For Al2AsP (P3m1), we seek the strain along [0001] under uniaxial stress giving a volume per atom of 21.15 Å³, with a tolerance of 0.02 Å³, from LDA calculations carried out in the unnamed code. Calculations are available only at 0, +1, +2 and +3 %.

Starting at +3 %, we obtain 21.52 Å³.

The value so far is too high. Since stretching a crystal usually gives it more volume, the next run used +1 %, which gave 21.27 Å³.

The linear estimate from the last two runs places the target near 0.0 %. We run at 0 %, the closest available setting, and obtain 21.14 Å³.

This result lies within the tolerance, which ends the search after three runs.